We look among 13 crystals that contain niobium for one whose mean nearest-neighbour distance is 2.63 Å, to within 0.03 Å. Each candidate is calculated separately with r2SCAN in VASP. Each candidate with its mean atomic mass, which we already have:

```
candidate             structure  mean atomic mass (u)
ZrTi2NbN4                P4/mmm                  42.0
NbGe                  rock salt                  82.8
Ta3Nb3P4C2                P-3m1                  80.8
NbWGe4                     C2/m                  94.5
HfNbSiGe                 P2_1/m                  93.0
Ta2Nb2WMoC3N3                Cm                  75.5
KNbS3          cubic perovskite                  45.6
TaNb2WO8                   Cmm2                  56.5
HfNbAlN3                   P3m1                  56.7
Ta2NbN3                     P-6                  82.8
Sc2TaNbO8                    Cm                  41.0
TaNb5CN5                   P3m1                  60.6
NbC                       Pm-3m                  52.5
```

Earlier results on crystals that contain niobium link the two properties. Where the mean atomic mass is higher, the mean nearest-neighbour distance is mostly larger as well, and this guides which candidate to try. First candidate: NbC. Its mean nearest-neighbour distance comes out at 2.19 Å. Since that is too low, we pick a crystal with a higher mean atomic mass, namely NbGe at 82.8 u. It gives 2.63 Å. That fits, so the search stops with this crystal after two runs.